## Crystals that contain tantalum with a desired volume per atom

The target is a volume per atom of 16.7 Å³ within 0.2 Å³. Candidates are 10 crystals that contain tantalum, calculated successively with PET-OMat-S in UPET. Known values of mean atomic mass for all candidates are given below.

```json
[
  {"candidate": "TaMnSi (P-62m)", "mean atomic mass (u)": 88},
  {"candidate": "HfTaN2 (P-6m2)", "mean atomic mass (u)": 97},
  {"candidate": "TaMnFe (Amm2)", "mean atomic mass (u)": 97},
  {"candidate": "Ta3NbAsP3 (Cm)", "mean atomic mass (u)": 100},
  {"candidate": "TiTaPt2Si4 (P2/m)", "mean atomic mass (u)": 91},
  {"candidate": "TiTaCoRu (Pmmm)", "mean atomic mass (u)": 97},
  {"candidate": "TaNbN2 (Imm2)", "mean atomic mass (u)": 75},
  {"candidate": "TaW (I4_1/amd)", "mean atomic mass (u)": 182},
  {"candidate": "TaAgN2 (R-3m)", "mean atomic mass (u)": 79},
  {"candidate": "Sc2TaNbN4 (P-6m2)", "mean atomic mass (u)": 52}
]
```

For crystals that contain tantalum, earlier results link a higher mean atomic mass mostly to a larger volume per atom. This guides the selection.

Sc2TaNbN4 is tried first, with a volume per atom of 10.9 Å³. The result falls short of the target. Next is TaW, with a higher mean atomic mass of 182 u, which yields 17.1 Å³. Since the value lies above the target, we turn to Ta3NbAsP3, whose mean atomic mass is lower at 100 u. It gives 16.4 Å³. The search ends without a match. The results so far and the guiding rule place the wanted mean atomic mass between 100 u and 182 u, but no untried candidate falls in this interval. The closest result is that of Ta3NbAsP3, at 16.4 Å³.